### Tuning the in-plane stress of MgScGe2 (Amm2) by biaxial strain in the (001) plane

The biaxial strain in the (001) plane at which MgScGe2 (Amm2) has an in-plane stress of 2.60 GPa (tolerance 0.30 GPa) is determined from a series of PET-OMAD-S calculations with UPET 0.3.1. Calculations are available only at -1.6, -0.8, +0.8 and +1.6 %.

An initial calculation at -0.8 % gives -1.36 GPa. The result is too low. The next setting, +0.8 %, was taken on the side indicated by the fact that more stretching needs more tensile stress. It gave 1.29 GPa. A straight line through the last two results puts the target near +1.59 %. At +1.6 %, the nearest setting available, the value is 2.48 GPa. This is within the tolerance of the target, and the search ends.